SiGe2SnO8 (Cmmm): solving for the strain along [010] under uniaxial stress at a wanted band gap

The aim is the strain along [010] under uniaxial stress at which SiGe2SnO8 (Cmmm) has a band gap of 1.69 eV (tolerance 0.01 eV). Runs were done with PBEsol in GPAW 26.7.0. Only -1.6, -0.8, 0, +0.8 and +1.6 % can be run, and nothing in between.

First run, at 0 %: 1.76 eV. That is too high, and one run does not show which direction helps, so I ran -0.8 % as well: 1.79 eV. Fitting a line through the last two results puts the target near +1.87 %. I ran the nearest setting, +1.6 %: 1.69 eV. That is close enough to 1.69 eV to be within the tolerance, so no further runs are needed.